Goal: find one of 10 crystals that contain carbon with a band gap of 6.36 eV, within 0.20 eV. Candidates are calculated one by one with PBE0@PBE in GPAW. Structure relaxation was done with PBE prior to the calculations listed here. For all candidates, the mean atomic mass is known in advance:

```
candidate,structure,mean atomic mass (u)
Si2GeSn2CN8,Pm,35.0
Si5PbC6,P3m1,35.0
GeC,zinc blende,42.3
LiC,Immm,9.5
Li2CO3,C2/c,12.3
RbAuC2N2,R-3,55.7
Na2CO3,C2/m,17.7
Si5GeC6,P3m1,23.8
Si3Sn2C5,Cm,38.2
SnC,zinc blende,65.4
```

Among crystals that contain carbon, a higher mean atomic mass mostly goes with a smaller band gap. Earlier results show this, and the search uses it.

Candidate 1 is GeC, with a result of 3.01 eV.

The result is below the target. Next is Li2CO3, whose mean atomic mass is lower, at 12.3 u. It gives 8.04 eV.

By a straight line through the last two points, the target lies at a mean atomic mass near 22.3 u. We pick Si5GeC6, with 23.8 u. It gives 3.26 eV.

A straight line through the last two results points to a mean atomic mass of about 16.3 u. So Na2CO3, with 17.7 u, is next. This gives 6.46 eV.

The search is complete. This is the crystal it was looking for.